This section describes how I searched 10 crystals that contain indium for an elastic constant C11 of 305.6 GPa (within 10.0 GPa), computing the elastic constant C11 for each candidate in turn with PBEsol in the unnamed code.

The table below gives the mean nearest-neighbour distance of every candidate, taken from earlier calculations.

| candidate | mean nearest-neighbour distance (Å) |
|---|---|
| InCuTe2 (I-42d) | 2.618 |
| Ba2TaInO6 (P4/mmm) | 2.174 |
| In2Cu2SnSb (P-4m2) | 2.750 |
| CaGaInTe4 (I-4) | 2.732 |
| InCu6Sn (P-6m2) | 2.594 |
| MnGaInTe4 (I-4) | 2.670 |
| GaIn2P3 (P3m1) | 2.447 |
| MgInAsSe (R3m) | 2.602 |
| YAlInN3 (P3m1) | 2.235 |
| In5AsP4 (I-4) | 2.554 |

To choose among the candidates, I relied on earlier results for crystals that contain indium: in these, the elastic constant C11 is mostly lower where the mean nearest-neighbour distance is larger.

Starting with MgInAsSe, I obtain 87.0 GPa. The value is below the target. Moving to a smaller mean nearest-neighbour distance, I calculated Ba2TaInO6, whose mean nearest-neighbour distance is 2.174 Å, and found 311.8 GPa. With this result, the crystal meets the target value 305.6 GPa, and no further candidates were needed.